### Target density for CdSe (wurtzite): search over the share of Cd replaced by Hg

For CdSe (wurtzite), the share of Cd replaced by Hg is to be found at which the density comes to 5.91 g/cm³, with a tolerance of 0.10 g/cm³. The runs are done with r2SCAN in VASP. No settings other than 0, 16.7, 66.7, 83.3 and 100 % are accessible for the runs.

The first run is made at 66.7 %, and 7.05 g/cm³ is obtained.
Too high a value is found, but one run does not show the direction. A second run at 0 % gives 5.49 g/cm³.
A straight line through the last two runs reaches the target at about 18 %. The nearest available setting, 16.7 %, gives 5.89 g/cm³.
Since the tolerance is satisfied, the search stops at this point, after three runs.

All runs described above are listed in the table below, in the order in which they were carried out.

```
share replaced (%)  density (g/cm³)
66.7                           7.05
0                              5.49
16.7                           5.89
```